This search concerns GaInSbN (P3m1). We want the biaxial strain in the (0001) plane at which its mean nearest-neighbour distance is 2.176 Å, within 0.001 Å. All runs use PBEsol in VASP 6.6.1. Pick the setting from this list: -3, -2, -1 and 0 %. Other values cannot be run.

The search starts at 0 %, with a result of 2.183 Å.

So far the result is too high. We use a known fact here: stretching a crystal usually moves its atoms apart. This points to -1 %, which gives 2.176 Å. This lies within the tolerance. The search took two runs.